The task is to find, among 11 crystals of space group P-4m2 that contain phosphorus, one whose density equals 4.91 g/cm³ within 0.08 g/cm³. Each candidate is calculated in turn with SIESTA 5.4.2 at the LDA level. Known values of the mean atomic mass are given for all candidates in the following table.

```
candidate	mean atomic mass (u)
B2AsP	31.9
GaBP2	35.6
Mg2PbP2	63.6
In3CuP2Te2	90.6
LiIn3P2Te2	83.6
B2PN	16.7
RbBaInP2	79.9
In2BiP	117.4
Ga2SbP	73.0
AlInP2	50.9
Al2In4Sb4PN	87.1
```

In earlier results for crystals of space group P-4m2 that contain phosphorus, the mean atomic mass and the density mostly rise together: a higher mean atomic mass is accompanied by a higher density. The choice of candidates follows this trend. For RbBaInP2, the first candidate, a density of 3.56 g/cm³ is calculated. The value falls short of the target. Next, In3CuP2Te2 is chosen for its higher mean atomic mass (90.6 u), and 5.58 g/cm³ is obtained. By a straight line through the last two points, the target lies near a mean atomic mass of 87.1 u. Al2In4Sb4PN, with 87.1 u, comes closest and gives 5.36 g/cm³. The value exceeds the target. Next, LiIn3P2Te2 is chosen for its lower mean atomic mass (83.6 u), and 4.99 g/cm³ is obtained. The crystal looked for is thus identified, its result matching the target of 4.91 g/cm³.